At which pressure does the volume per atom of Ba2ZrTaO6 (P4/mmm) come to 14.54 Å³, to within 0.04 Å³? Calculations with CHGNet 0.3.0 in the chgnet package are used to find out. Calculations are available only at the following settings: 0, 2.5, 5 and 7.5 GPa.

The first run, at 0 GPa, gives 14.81 Å³. Pressure lowers the volume per atom, and the value so far is too high. The next run accordingly uses 5 GPa and yields 14.24 Å³. A straight line through the last two points meets the target at about 2.4 GPa, so the next run is at 2.5 GPa, the nearest available setting. It gives 14.53 Å³. The deviation from the target is within the tolerance, which ends the search.